## Setting the band gap of HfSe2 (CdI2 type) by variation of biaxial strain in the (0001) plane

The question addressed was at what biaxial strain in the (0001) plane the band gap of HfSe2 (CdI2 type) would be 0.30 eV, with a tolerance of 0.01 eV. It was answered by a series of rVV10 calculations in Quantum ESPRESSO. The atomic positions and cell shapes were taken from an earlier relaxation with PBE+D3(BJ). Only the settings -0.8, 0, +0.8 and +1.6 % were accessible to the calculations.

Starting at 0 %, the calculation gave a value of 0.28 eV.

The result fell short of the target. With only one run, the direction of change was not yet known, so a further run was made at −0.8 %, which gave 0.20 eV.

The last step had gone in the wrong direction, so the next run was made on the other side, at +1.6 %. It gave 0.34 eV.

A straight line through the last two results reached the target at about +0.91 %. The nearest available setting was +0.8 %, which gave 0.31 eV.

The value was within the tolerance, so the search concluded after four runs.